## On the choice of strain along [100] under uniaxial stress that gives TaWMoP3 (Amm2) a desired volume per atom

Calculations with PBE in SIESTA are used to determine the strain along [100] under uniaxial stress at which TaWMoP3 (Amm2) attains a volume per atom of 15.06 Å³, to within 0.01 Å³. Runs are possible at no settings other than -1.2, 0, +1.2 and +2.4 %, so the question can be answered only to within the spacing of this set.

We begin at 0 %, where the calculation gives 15.11 Å³. It is known that stretching a crystal usually gives it more volume. With the current value too high, this fixes the side on which the search must continue, and the run with −1.2 % returned 15.06 Å³. The value is within the tolerance, so the search stops at this point.